This memo reports a search for the share of Ni replaced by Pd at which FeNi5Pt2 (P4/mmm) has a lattice parameter a of 5.2641 Å, to within 0.0080 Å. All runs use PBEsol in VASP. Runs are available only at 0, 5, 10 and 20 %.

Starting at 5 % yields 5.1495 Å.

Too low. With only one point the direction is unclear, so 20 % was tried next, giving 5.2695 Å. That is within tolerance of the target, so the search stops here.